Search among films that contain cadmium for a given ionisation energy

Target: an ionisation energy of 6.92 eV, within 0.20 eV. Candidates: 10 films that contain cadmium. Method: PBE0@PBE in GPAW, one candidate at a time. Before these calculations, all structures had been relaxed with PBE.

For each candidate, the band gap is known from earlier calculations. The table shows these values.

| candidate | crystal structure | film | band gap (eV) |
|---|---|---|---|
| CdTe(10-10) | wurtzite | 8.1 Å | 2.7 |
| MgZnCd2Te4(010) | Cm | 6.9 Å | 3.1 |
| CdHgS2(11-20) | R3m | 4.2 Å | 3.2 |
| ZnCd2SeS2(11-20) | P3m1 | 8.3 Å | 3.2 |
| CdSe2(001) | Pa-3 | 10.1 Å | 2.0 |
| CdF2(111) | fluorite | 9.5 Å | 5.9 |
| CdPbSeS(11-20) | R3m | 6.3 Å | 3.1 |
| CaCdF4(101) | P4/mmm | 12.7 Å | 7.0 |
| MgCdTe2(11-20) | R3m | 13.9 Å | 3.0 |
| Zn2CdO3(010) | Imm2 | 20.4 Å | 2.3 |

The search relies on a rule for films that contain cadmium. From earlier results, those with a larger band gap mostly show a higher ionisation energy.

The first candidate is CdF2(111). Its ionisation energy comes out as 10.39 eV. Too high. We pick a candidate with a smaller band gap, CdTe(10-10) (2.7 eV). The result is 6.17 eV. Below the target, so we move to a larger band gap. ZnCd2SeS2(11-20) has 3.2 eV and gives 6.92 eV. This is the one that was looked for. The search stops after three runs.